The question is this. At what biaxial strain in the (110) plane does the volume per atom of TiRe2Mo (Heusler) reach 14.900 Å³, within 0.030 Å³? We answer it with PET-OMat-S calculations in UPET. We can only run the calculations at -3, -2, -1 and 0 %.

A first calculation at 0 % gives 15.266 Å³.

The current value is too high. It is known that stretching a crystal usually gives it more volume. This points towards -2 %, which gives 14.905 Å³. That lies within the tolerance. The search is complete after two runs.